**Search over biaxial strain in the (100) plane for a target density of La2Ga5In5Co (I-4m2)**

For La2Ga5In5Co (I-4m2), the biaxial strain in the (100) plane is varied until the density comes to 6.773 g/cm³ within 0.008 g/cm³. Method: PBE, program: the unnamed code. No settings other than -1, -0.5, 0, +0.5 and +1 % can be run.

Starting at +0.5 %, a value of 6.715 g/cm³ is found.
The value so far is too low. Since stretching a crystal usually lowers its density, the next setting was taken on the side this indicates: 0 %, which gave 6.756 g/cm³.
The last step went the right way but not far enough, so -0.5 % is tried next. It gives 6.796 g/cm³.
The target of 6.773 g/cm³ is bracketed by the results for -0.5 % and 0 %, and these settings are neighbours, but both results are outside the tolerance. The search therefore ends without a setting. The closest result is 6.756 g/cm³, obtained with 0 %. A straight line between the two results gives about -0.21 %.